Target: a density of 5.762 g/cm³ within 0.200 g/cm³, among 9 crystals of two elements. Each candidate is calculated in turn with PBEsol in the unnamed plane-wave code. Already known mean atomic mass per candidate:

| candidate | structure | mean atomic mass (u) |
|---|---|---|
| CaCl2 | Pnma | 37 |
| Ge11Sn3 | Cm | 83 |
| Mn2O3 | R-3c | 32 |
| ZnTe | R3m | 96 |
| Ta8Au | I4/mmm | 183 |
| TiO2 | Pbca | 27 |
| Ge2Sn | P3m1 | 88 |
| AgSn | NiAs type | 113 |
| IrS2 | Pa-3 | 85 |

In earlier results for crystals of two elements, mean atomic masses and densities mostly rise together: a higher mean atomic mass usually means a higher density. This guides the choice.

The first candidate, Ge2Sn, gives 5.470 g/cm³.

Below the target, so a higher mean atomic mass is tried next. ZnTe, at 96 u, gives 5.743 g/cm³.

Match found after two runs: this crystal meets 5.762 g/cm³ within tolerance.